Using GPAW with PBEsol, we search for the thickness of a film with (10-10) faces at which the mean nearest-neighbour distance of AlCo (R-3m) comes to 2.3623 Å within 0.0030 Å. Runs can be carried out at 3.9, 4.6, 5.4 and 6.2 Å but not in between or beyond these settings.

At 5.4 Å, the starting point, the result is 2.3770 Å.

The value is above the target. One run alone cannot tell us the direction, so we try 6.2 Å next and obtain 2.4049 Å.

The result went in the wrong direction. A run at 4.6 Å, on the other side, gives 2.3613 Å.

This meets the tolerance, and the search ends here, having taken three runs in total.

The following table brings together each of the runs described above, kept in their original order.

```
thickness (Å)  mean nearest-neighbour distance (Å)
5.4                                         2.3770
6.2                                         2.4049
4.6                                         2.3613
```